The task: find the biaxial strain in the (001) plane that gives MnNi2SnS6 (Cm) a density of 4.64 g/cm³, within 0.01 g/cm³. We calculate with rev-vdW-DF2 in VASP. Only a fixed set of settings is available: -1.5, 0, +1.5 and +3 %.

At 0 % the calculation gives 4.73 g/cm³. Here stretching a crystal usually lowers its density. Our result is too high, so +3 % is the sensible next step. It yields 4.55 g/cm³. Fit a straight line to the last two points. It predicts the target at about +1.5 %. At +1.5 %, the nearest setting, we obtain 4.64 g/cm³. This meets the target of 4.64 g/cm³. The search ends.

Here are all the runs in order.

| strain (%) | density (g/cm³) |
|---|---|
| 0 | 4.73 |
| 3 | 4.55 |
| 1.5 | 4.64 |